Which of the crystals that contain boron has the formation energy we want?

We search 12 crystals that contain boron for one with a formation energy of -0.2678 eV/atom, allowing 0.0400 eV/atom either way. Each candidate is calculated on its own, with r2SCAN in VASP.

The table below lists the mean nearest-neighbour distance for each candidate, taken from earlier calculations.

| candidate | structure | mean nearest-neighbour distance (Å) |
|---|---|---|
| AlGa2BP2N2 | Pm | 1.8633 |
| Ru2BC | R-3m | 2.1629 |
| Al5B2P7 | R3m | 2.1986 |
| InBSb2 | P-4m2 | 2.4863 |
| B8SbAsP6 | Amm2 | 1.9797 |
| Hf3BN2 | Immm | 2.2983 |
| AlB3P2N2 | P3m1 | 1.7379 |
| In2B2Sb3As | Pmm2 | 2.4226 |
| GaBN2 | R3m | 1.6507 |
| In3B2Sb3As2 | R3m | 2.4687 |
| Ga3In4BSb8 | P3m1 | 2.5983 |
| Al2B3Sb5 | C2 | 2.3757 |

For crystals that contain boron, a larger mean nearest-neighbour distance mostly goes with a higher formation energy, as earlier results show. That helps us decide which candidate to try.

For Ru2BC, the first one we try, the formation energy is 0.4739 eV/atom.

The value is above the target. We move to a smaller mean nearest-neighbour distance and pick AlB3P2N2, with 1.7379 Å, which gives -0.5460 eV/atom.

A linear estimate based on the last two results points to a mean nearest-neighbour distance of about 1.8538 Å. We pick AlGa2BP2N2, whose mean nearest-neighbour distance of 1.8633 Å is nearest among the remaining crystals, and get -0.4751 eV/atom.

To bring the value up, we go to a crystal with a larger mean nearest-neighbour distance: B8SbAsP6, at 1.9797 Å. This gives -0.2917 eV/atom.

That is the crystal we wanted. The search ends here.